## Picking a crystal by its mean nearest-neighbour distance among crystals of space group R3m that contain carbon

So we have 10 crystals of space group R3m that contain carbon to pick from. Target mean nearest-neighbour distance: 2.21 Å, tolerance 0.03 Å. Calculations are PBEsol in VASP, one crystal at a time.

The table lists the mean atomic mass for each candidate. We have those numbers already.

```
candidate   mean atomic mass (u)
Zr2Ge3Sn2C                 81.22
Hf3CN                     112.30
Zr2Hf3CN4                  78.60
Si3SnC4                    31.38
Ta3W2Si2C3                100.27
CuSeCN                     42.13
ZrHf6C4N3                  89.44
HfVSiC                     67.38
MgSiSeC                    35.84
LaH3C3O6                   21.07
```

In crystals of space group R3m that contain carbon, earlier results link the two. A higher mean atomic mass mostly means a larger mean nearest-neighbour distance. We let that steer the choice.

1. For Zr2Hf3CN4, the mean nearest-neighbour distance is 2.26 Å. That's our starting point.
2. Too high. So next we want a lower mean atomic mass. That's HfVSiC, at 67.38 u. It gives 2.23 Å.

This crystal fits. The search ends here.